This section describes a search for the strain along [1-100] under uniaxial stress that brings the band gap of BN (P6_3/mmc) to 3.25 eV, within 0.01 eV. All runs use GFN1-xTB in tblite. Calculations are available only at the following settings: -1.5, 0, +1.5 and +3 %.

Starting at 0 %, the value obtained is 3.35 eV.

The target has been exceeded. A second point is needed to determine the direction, so a run at +3 % follows, giving 3.25 eV. The result matches the target within the tolerance, and the workflow stops after two runs.